A screen of crystals of three elements by transverse speed of sound

To find a crystal with a transverse speed of sound of 2.002 km/s, within 0.090 km/s, candidates from a set of 15 crystals of three elements are calculated one by one. The calculations use PET-MAD-S 1.6 in UPET. Listed below is the mean nearest-neighbour distance for each candidate, known from calculations carried out earlier.

```json
[
  {"candidate": "Ag3SBr", "structure": "R3", "mean nearest-neighbour distance (Å)": 2.58},
  {"candidate": "Cd8Se5S3", "structure": "C2/m", "mean nearest-neighbour distance (Å)": 2.77},
  {"candidate": "Sc8TeSe7", "structure": "C2/m", "mean nearest-neighbour distance (Å)": 2.72},
  {"candidate": "Ca4InBi", "structure": "P4mm", "mean nearest-neighbour distance (Å)": 3.24},
  {"candidate": "In8AsP7", "structure": "Cm", "mean nearest-neighbour distance (Å)": 2.56},
  {"candidate": "Al3In4As7", "structure": "C2", "mean nearest-neighbour distance (Å)": 2.52},
  {"candidate": "IrWO5", "structure": "Amm2", "mean nearest-neighbour distance (Å)": 1.88},
  {"candidate": "Sc3AlN4", "structure": "Pmmm", "mean nearest-neighbour distance (Å)": 2.15},
  {"candidate": "Ga5In3Sb8", "structure": "P3m1", "mean nearest-neighbour distance (Å)": 2.70},
  {"candidate": "Zr2TiZn", "structure": "P4/mmm", "mean nearest-neighbour distance (Å)": 2.93},
  {"candidate": "TaNbN2", "structure": "P-6m2", "mean nearest-neighbour distance (Å)": 2.20},
  {"candidate": "Ti3Al2W", "structure": "P4/mmm", "mean nearest-neighbour distance (Å)": 2.74},
  {"candidate": "Sc6VTe2", "structure": "P-62m", "mean nearest-neighbour distance (Å)": 2.86},
  {"candidate": "TiNb2Si2", "structure": "P4/mbm", "mean nearest-neighbour distance (Å)": 2.52},
  {"candidate": "Y4GaN5", "structure": "R3m", "mean nearest-neighbour distance (Å)": 2.17}
]
```

Within crystals of three elements, previous results show an opposite trend between the two properties: as the mean nearest-neighbour distance increases, the transverse speed of sound mostly decreases. The next candidate is chosen with this in mind. The search begins with Al3In4As7, which gives 2.533 km/s. To bring the result down, the search picks a crystal with a larger mean nearest-neighbour distance: Ga5In3Sb8 (2.70 Å). It gives 2.157 km/s. By a linear estimate from the last two results, the target corresponds to a mean nearest-neighbour distance near 2.77 Å. The closest remaining candidate is Cd8Se5S3 (2.77 Å), which yields 2.211 km/s. Cd8Se5S3 did not follow the rule of thumb: its result lies further from the target. The mean nearest-neighbour distance is therefore not all that matters. The search goes on. To bring the result down, the search picks a crystal with a larger mean nearest-neighbour distance: Sc6VTe2 (2.86 Å). It gives 2.665 km/s. With Sc6VTe2, the result went the wrong way. This shows that the mean nearest-neighbour distance is not the only factor, and the search continues from here. To bring the result down, the search picks a crystal with a larger mean nearest-neighbour distance: Zr2TiZn (2.93 Å). It gives 2.004 km/s. This crystal fits the search, and no further candidates are needed.